This entry determines the pressure at which CaZn2 (Imma) attains a lattice parameter b of 7.15 Å, within a tolerance of 0.01 Å. The calculations use PBEsol and were run in GPAW. Only the settings 0, 1, 2 and 3 GPa are accessible to calculation.

A first calculation at 0 GPa yields 7.23 Å. At this stage the result is too high. It is known that pressure usually shortens the lattice parameters, and the search therefore moves to 2 GPa, where the value is 7.15 Å. This result agrees with the target of 7.15 Å within the tolerance, and the search ends after two runs.